### Finding the strain along [110] under uniaxial stress at which ZnAlCd (P4mm) reaches the wanted mean nearest-neighbour distance

You want to know what strain along [110] under uniaxial stress brings the mean nearest-neighbour distance of ZnAlCd (P4mm) to 2.6611 Å, give or take 0.0007 Å. I find out with PBE+D3(BJ) in VASP 6.6.1. I can run the calculations at -3, -2, -1 and 0 % and at no other settings.

My first run is at 0 %. It gives 2.6761 Å. At this point the result is too high, and stretching a crystal usually moves its atoms apart. That points to -1 %, and the run there gives 2.6723 Å. The value moves toward the target without reaching it, so I go on to -3 % and get 2.6615 Å. It falls within the tolerance, which ends the search after three runs.